To find out which biaxial strain in the (0001) plane brought the mean nearest-neighbour distance of Al2GaInO6 (R3) to 1.927 Å (within 0.001 Å), I did a series of calculations in MACE 0.3.16 with MACE-MPA-0+D3(BJ). I was limited to runs at -0.8, 0, +0.8 and +1.6 %, so no intermediate settings were tried.

Starting at -0.8 %, I got 1.903 Å. Since stretching a crystal usually moves its atoms apart and the current value was too low, the next run went to +0.8 %. That run gave 1.919 Å. A straight line through the last two runs reached the target at about +1.60 %. The nearest available setting was +1.6 %, which gave 1.927 Å. That matched the target of 1.927 Å within the tolerance, so I stopped.